For LaNdCuO4 (I4mm), the strain along [110] under uniaxial stress is sought at which the density equals 6.870 g/cm³ within a tolerance of 0.004 g/cm³. The calculations use MACE-MPA-0 in MACE. At settings other than -2.4, -1.6, -0.8 and 0 %, no runs could be done.

At −0.8 %, the first calculation yields 6.845 g/cm³. The current result is too low, and stretching a crystal usually lowers its density. This fixes the side on which the next setting is chosen. At −1.6 % the calculation gives 6.872 g/cm³.

The result therefore agrees with the target of 6.870 g/cm³ within the tolerance, and no further run is needed. Interpolation between the runs places a value of exactly 6.870 g/cm³ at about −1.541 %.